The question here is which of 9 crystals of space group P3m1 that contain oxygen has a band gap of 2.59 eV, within 0.20 eV. The band gap was calculated with revPBE in GPAW, for one candidate at a time. Before these calculations, the structures were relaxed with a different method, PBEsol.

The mean atomic mass of every candidate is known in advance and is listed below.

| candidate | mean atomic mass (u) |
|---|---|
| LaYO3 | 55.16 |
| La3ScO6 | 55.77 |
| ScBiO3 | 60.39 |
| GaCuSO | 45.33 |
| LiCuO2 | 25.62 |
| LaLuO3 | 72.38 |
| MnZnO2 | 38.08 |
| LaScO3 | 46.37 |
| LaAlO3 | 42.78 |

Among crystals of space group P3m1 that contain oxygen, a higher mean atomic mass mostly goes with a larger band gap, according to earlier results. This guides which candidate to try next.

For the first candidate, MnZnO2, the calculation yields a band gap of 0.00 eV.

The result falls short of the target, which points to a crystal with a higher mean atomic mass. For LaYO3, with 55.16 u, the value is 4.17 eV.

Fitting a straight line to the last two results gives a mean atomic mass of about 48.69 u for the target. The next candidate is LaScO3 (46.37 u), the nearest one remaining, which gives 3.64 eV.

Since the result is too high, we moved to a lower mean atomic mass and calculated LaAlO3 (42.78 u), obtaining 2.48 eV.

This crystal is the one we were looking for, and the search ends here.